For TiGeO4 (P2_1/c), the strain along [100] under uniaxial stress is adjusted until the band gap comes to 1.452 eV, within 0.009 eV. The band gap is calculated with PBEsol in VASP 6.6.1. Runs are available only at -4.5, -3, -1.5 and 0 %.

The first setting is -1.5 %. It gives 1.499 eV. The value exceeds the target. With only one run the direction is unclear. At -4.5 %, the second run gives 1.641 eV. The last two runs, joined by a straight line, point to about -0.5 %. The next run is at 0 %, the nearest setting. It gives 1.453 eV. The search finished after three runs. The last result is within the tolerance.